**Screening crystals of space group Pmm2 for a target maximum zone-centre phonon frequency without LO shift**

The aim is to find which of 13 crystals of space group Pmm2 has a maximum zone-centre phonon frequency without LO shift of 755 cm⁻¹, to within 20 cm⁻¹. The maximum zone-centre phonon frequency without LO shift is calculated for one candidate at a time with PBE in VASP. The mean nearest-neighbour distance of each candidate, known from earlier calculations, is listed below.

```json
[
  {"candidate": "PtIrWMo", "mean nearest-neighbour distance (Å)": 2.75},
  {"candidate": "TaAlPb2O6", "mean nearest-neighbour distance (Å)": 2.09},
  {"candidate": "TaNb3N4", "mean nearest-neighbour distance (Å)": 2.21},
  {"candidate": "Zr3HfO8", "mean nearest-neighbour distance (Å)": 2.07},
  {"candidate": "Li2TaNbO6", "mean nearest-neighbour distance (Å)": 1.94},
  {"candidate": "AlGaIn2Sb4", "mean nearest-neighbour distance (Å)": 2.75},
  {"candidate": "SiGe2Sn", "mean nearest-neighbour distance (Å)": 2.52},
  {"candidate": "KLaZr2O6", "mean nearest-neighbour distance (Å)": 2.19},
  {"candidate": "VNi2Si", "mean nearest-neighbour distance (Å)": 2.45},
  {"candidate": "TaSiSnC", "mean nearest-neighbour distance (Å)": 2.15},
  {"candidate": "AlBSbP", "mean nearest-neighbour distance (Å)": 2.20},
  {"candidate": "AlGaPN", "mean nearest-neighbour distance (Å)": 2.08},
  {"candidate": "VWCN", "mean nearest-neighbour distance (Å)": 2.14}
]
```

Among crystals of space group Pmm2, a larger mean nearest-neighbour distance has mostly gone with a lower maximum zone-centre phonon frequency without LO shift in earlier results. The search uses this to pick the next candidate. The first calculation, for TaNb3N4, gives a maximum zone-centre phonon frequency without LO shift of 575 cm⁻¹. The value is below the target. The next candidate has a smaller mean nearest-neighbour distance: Li2TaNbO6, at 1.94 Å, which gives 848 cm⁻¹. Drawing a straight line through the two latest results gives a mean nearest-neighbour distance of about 2.03 Å. Zr3HfO8, with 2.07 Å, is the nearest of those remaining and gives 678 cm⁻¹. Search closed after three runs. On the evidence gathered, the wanted mean nearest-neighbour distance should lie between 1.94 Å and 2.07 Å. None of the candidates not yet calculated falls in that window. Of those calculated, Zr3HfO8 came nearest, at 678 cm⁻¹.